We search 10 crystals of space group P6_3/mmc for an elastic constant C11 of 211.5 GPa within 9.0 GPa, running PET-MAD-S 1.6 in UPET for one candidate after another.

Known values of mean nearest-neighbour distance from earlier calculations are collected here for all candidates.

```
candidate,mean nearest-neighbour distance (Å)
GaMo2,2.598
K2HgAs,3.247
GaHgO2,2.084
NaIn2,3.026
GaInO3,1.988
GaInS3,2.462
GaInSe3,2.603
Ti2Al3C4,2.042
CuScO2,1.896
Hf2AsP,2.606
```

The choice of candidate follows a trend seen in earlier results for crystals of space group P6_3/mmc: a larger mean nearest-neighbour distance mostly comes with a lower elastic constant C11.

We start with Ti2Al3C4. Its elastic constant C11 comes out as 388.1 GPa. That is too high, so a crystal with a larger mean nearest-neighbour distance comes next: Hf2AsP, with a mean nearest-neighbour distance of 2.606 Å. It gives 214.2 GPa. This is the crystal the search was looking for.